For Ta2VC3 (Immm) we search for the biaxial strain in the (100) plane that gives an in-plane stress of -5.0 GPa within 0.9 GPa. Each run is a PET-OMat-S calculation in UPET 0.3.1. Runs are possible only at -1.5, -0.75, +0.75 and +1.5 %.

A first calculation at +1.5 % yields 8.4 GPa.

Our last value was too high, and since more stretching needs more tensile stress, we know where to look next. The run at -0.75 % gives -4.5 GPa. The result lies within the tolerance, and we stop the search at this point.